Young's modulus among crystals that contain platinum

Which of 12 crystals that contain platinum has a Young's modulus of 92.2 GPa, within 6.0 GPa? The Young's modulus is calculated with SevenNet-l3i5 in SevenNet, one candidate at a time.

For each candidate, the formation energy from earlier calculations is given in the table.

| candidate | structure | formation energy (eV/atom) |
|---|---|---|
| Co4NiCu2Pt | P2/m | 0.03 |
| Co2NiPt | P4/mmm | -0.09 |
| SrZnPt | Ima2 | -0.59 |
| ZnCoPdPt | Pmm2 | -0.21 |
| Ni7PdPtRu3 | Pmmm | 0.12 |
| PdPt3 | Cu3Au type | -0.03 |
| Co3PtSi8 | Cmmm | -0.49 |
| Pd2Pt2SiGe | Pmmm | -0.59 |
| Fe5Co4Pt | P4/mmm | -0.12 |
| CoNi2Pt | P2/m | 0.00 |
| CoPtSiGe | Pm | -0.49 |
| Ni3PtGe4 | Pm | -0.37 |

For crystals that contain platinum, earlier results indicate that the Young's modulus is mostly higher where the formation energy is higher. The choice of candidates follows this. The first candidate is Pd2Pt2SiGe, with a Young's modulus of 79.9 GPa. Below the target, the search moves to a higher formation energy and takes Co3PtSi8 (-0.49 eV/atom). This gives 90.7 GPa. This result lies within the tolerance, so this crystal is the one looked for.